The strain along [010] under uniaxial stress at which Ag3Sn (Pmmn) attains a density of 10.106 g/cm³, within 0.004 g/cm³, is sought through calculations with PBEsol in the unnamed plane-wave code. The runs are restricted to -1.5, -0.75, 0, +0.75 and +1.5 %.

Run one, at -0.75 %, gives 10.130 g/cm³. It is known that stretching a crystal usually lowers its density. As the value obtained so far is too high, +0.75 % is chosen next and yields 10.090 g/cm³. A linear estimate places the target at about +0.15 %. The run at the nearest setting, 0 %, yields 10.108 g/cm³. This is within the tolerance of the target, and the search ends.